Crystals of space group P3m1 screened by volume per atom

The task: among 9 crystals of space group P3m1, find one whose volume per atom is 26.18 Å³, within 0.50 Å³. We run PBE in VASP 6.6.1 for one crystal at a time.

Here is the mean atomic mass of each candidate. These values are already known.

```
candidate  mean atomic mass (u)
CaGaSiH                    34.7
Al4N3                      21.4
Si2Sb5Se                   93.0
Ga2SbAs                    84.0
SiBi2Te5                  135.5
GaBi2Sb3S                 126.4
Si2BiTe5                  112.9
Cd5HgS6                    79.6
GaP2                       43.9
```

Earlier results for crystals of space group P3m1 link the two properties: a higher mean atomic mass mostly comes with a larger volume per atom. This holds for crystals of space group P3m1, and we use it to guide the choice. Our first calculation is for GaP2. It gives 21.95 Å³. That is too low. So next we pick a crystal with a higher mean atomic mass: Cd5HgS6, at 79.6 u. It gives 26.33 Å³. So the search ends here, after two runs. This is the crystal we wanted.